This search looks for the pressure that gives CaSi (Cmcm) a density of 2.54 g/cm³ ± 0.01 g/cm³. The runs are made with PBEsol in VASP. Runs are possible only at 0, 2, 4, 6 and 8 GPa.

The first run is at 0 GPa and gives 2.45 g/cm³. So far the value is too low. It is known that pressure raises the density. This points to 2 GPa as the next setting. The result is 2.54 g/cm³. This matches the target of 2.54 g/cm³ within the tolerance. The search stops here.